## Searching films that contain phosphorus for a wanted surface energy

This entry records a search among 9 films that contain phosphorus for a surface energy of 0.888 J/m², within 0.040 J/m². I run PBEsol in VASP for one candidate at a time. Earlier calculations give the following mean nearest-neighbour distance for the candidates:

```
candidate          crystal structure    film  mean nearest-neighbour distance (Å)
Al2Ga2InP5(11-20)                R3m   7.8 Å                                2.353
Al5AsP4(100)                     I-4   8.7 Å                                2.355
Al2In3SbP4(010)                   Cm   8.2 Å                                2.450
BP(110)                  zinc blende  11.2 Å                                1.929
Ga2In3AsP4(010)                 Imm2   8.1 Å                                2.437
In5Sb3AsP(11-20)                 R3m   4.5 Å                                2.643
Ga3AsP2(100)                  Cmc2_1  17.5 Å                                2.351
AlTlAsP(11-20)                  P3m1  10.3 Å                                2.451
AlGaIn3P5(010)                  Imm2   8.1 Å                                2.420
```

The choice is guided by earlier results for films that contain phosphorus, where a larger mean nearest-neighbour distance has mostly come with a lower surface energy.

1. For BP(110), the first candidate, I get 2.195 J/m².
2. That is too high, so I take a crystal with a larger mean nearest-neighbour distance: AlTlAsP(11-20), with 2.451 Å. It gives 0.414 J/m².
3. Drawing a straight line through the two most recent results, the target corresponds to a mean nearest-neighbour distance of roughly 2.312 Å. Of the candidates left, Ga3AsP2(100) (2.351 Å) is nearest, and its result is 0.765 J/m².

The search did not reach 0.888 J/m². Based on what I have computed and on the rule behind the search, the mean nearest-neighbour distance should be somewhere between 1.929 Å and 2.351 Å. None of the untested candidates lies in that range. My closest result is 0.765 J/m², which I obtained for Ga3AsP2(100).